Searching among crystals of space group R-3m for a chosen maximum zone-centre phonon frequency without LO shift

This study searches among 11 crystals of space group R-3m for one with a maximum zone-centre phonon frequency without LO shift of 376.34 cm⁻¹, to within 20.00 cm⁻¹, calculating candidates one by one with MACE-MPA-0 in MACE.

For each candidate, the volume per atom has been computed before. The following table lists these values.

| candidate | volume per atom (Å³) |
|---|---|
| Fe2Co4SiPb | 12.71 |
| ScZn2Al3O8 | 10.39 |
| Si5CN8 | 8.26 |
| KAsO2 | 14.70 |
| VCdN2 | 11.00 |
| CoPdIr2Si8 | 15.13 |
| LuSiO | 16.14 |
| B6Sb | 10.60 |
| Sc5Al2N7 | 10.64 |
| Hf5Al2C3 | 15.80 |
| MgZrN2 | 11.67 |

Among crystals of space group R-3m, a larger volume per atom has mostly gone together with a lower maximum zone-centre phonon frequency without LO shift in earlier results, and the search uses this as a guide.

The search starts with VCdN2. Its calculated maximum zone-centre phonon frequency without LO shift is 482.27 cm⁻¹. The value is above the target. The next candidate therefore has a larger volume per atom: MgZrN2, at 11.67 Å³, gives 581.68 cm⁻¹. The result for MgZrN2 moved away from the target, contrary to the rule of thumb, so the volume per atom is evidently not all that counts. The search continues. As the result exceeds the target, we turn to a crystal with a larger volume per atom, namely CoPdIr2Si8 (15.13 Å³), which yields 355.34 cm⁻¹. Joining the last two results with a straight line points to a volume per atom of about 14.81 Å³. Among those still untried, KAsO2 (14.70 Å³) is nearest, and its result is 366.85 cm⁻¹. The result falls within the tolerance, so this crystal is the one sought, found after four runs.